Among 11 crystals that contain zinc, one with a formation energy of −0.6023 eV/atom within 0.0800 eV/atom is sought. PBEsol calculations in Quantum ESPRESSO, one candidate at a time.

Candidates and their known mean atomic mass:

```json
[
  {"candidate": "ZnSiO3", "structure": "C2/m", "mean atomic mass (u)": 28.29},
  {"candidate": "ZnCu2SiTe4", "structure": "I-42m", "mean atomic mass (u)": 91.37},
  {"candidate": "ZnCd3Se2S2", "structure": "R3m", "mean atomic mass (u)": 78.08},
  {"candidate": "Zn4SeS3", "structure": "Pm", "mean atomic mass (u)": 54.58},
  {"candidate": "MgZn2HgTe4", "structure": "I-42m", "mean atomic mass (u)": 108.26},
  {"candidate": "Zn6Te5S", "structure": "P-4m2", "mean atomic mass (u)": 88.53},
  {"candidate": "MgZn3O4", "structure": "Cmmm", "mean atomic mass (u)": 35.56},
  {"candidate": "MgZnS2", "structure": "R3m", "mean atomic mass (u)": 38.45},
  {"candidate": "ScZnTlC2", "structure": "P-4m2", "mean atomic mass (u)": 67.75},
  {"candidate": "Mg5Zn2O7", "structure": "R-3m", "mean atomic mass (u)": 26.02},
  {"candidate": "La6ZnInC2", "structure": "P4/mmm", "mean atomic mass (u)": 103.77}
]
```

The search is guided by earlier results for crystals that contain zinc: where the mean atomic mass is higher, the formation energy is mostly higher as well. For Zn6Te5S, the first candidate, formation energy is −0.4329 eV/atom. The value is above the target, so the next candidate has a lower mean atomic mass. This is ZnCd3Se2S2 (78.08 u), which gives −0.5958 eV/atom. This crystal is the one looked for, and the search ends here.